# The electronic permittivity of crystals that contain oxygen and the search for a given value

Among 12 crystals that contain oxygen, I looked for one with an electronic permittivity of 2.4, within 0.1, calculating the electronic permittivity with PBE in VASP for one candidate at a time. The table below lists the band gap of each candidate, as known from earlier calculations.

```
candidate	structure	band gap (eV)
Cs2TaNbO6	Pmm2	1.9
MgZn3O4	Pm-3m	1.0
SiO2	P3_121	5.7
Na2TeO4	Fddd	2.3
Ca2ZrHfO6	P4/mmm	3.4
Ta2Zn2O7	Fd-3m	1.6
KLaSn2O6	Pmm2	1.1
Mg3ZnO4	Amm2	2.5
Li6HgO4	P4_2/nmc	1.9
TiO2	I4_1/amd	2.1
YAlO3	P3m1	2.6
CsLuS2O8	C2/m	5.6
```

For crystals that contain oxygen, earlier results indicate that the electronic permittivity is mostly lower where the band gap is larger. The choice of candidates followed this.

1. I began with Cs2TaNbO6, whose electronic permittivity came out as 4.0.
2. That is too high, so I took a crystal with a larger band gap next: YAlO3, with a band gap of 2.6 eV. It gave 3.9.
3. This value is too high. A larger band gap was called for, so I chose CsLuS2O8, at 5.6 eV, which gave 2.4.

This is the crystal sought. The search took three runs in total.